The question addressed was at which biaxial strain in the (100) plane the density of W3MoO12 (P4) attains 6.23 g/cm³, within 0.02 g/cm³. It was answered by PET-OMat-S calculations performed with UPET. For this search, computations are limited to the settings -3, -2, -1 and 0 %.

At 0 %, a value of 6.14 g/cm³ was obtained in the first run. A value that is too low has been obtained up to this point. Since stretching a crystal usually lowers its density, the setting -1 % is selected next, and the result is 6.24 g/cm³. This lies within the tolerance, and the search is ended.